## How the biaxial strain in the (110) plane sets the volume per atom of CsO2 (I4/mmm)

Suppose we need the volume per atom of CsO2 (I4/mmm) to be 22.9 Å³, to within 0.1 Å³. At which biaxial strain in the (110) plane does that happen? Calculations with PBEsol in SIESTA 5.4.2 can tell us. Before you choose, check which settings are available. The calculations exist only for 0, +1, +2 and +3 %.

To begin, a run at 0 % yields 21.8 Å³. So far the value is too low. Since stretching a crystal usually gives it more volume, the next setting should lie on the side this points to, so we try +1 %. It gives 22.2 Å³. Next, we draw a straight line through the last two points. It meets the target near +2.8 %, so we run at +3 %, the closest setting, and get 22.9 Å³. Here the result matches the target of 22.9 Å³ within the tolerance, and the search ends.

For reference, here are all the runs from this walkthrough, listed in the order they were carried out.

```
strain (%)  volume per atom (Å³)
0                           21.8
1                           22.2
3                           22.9
```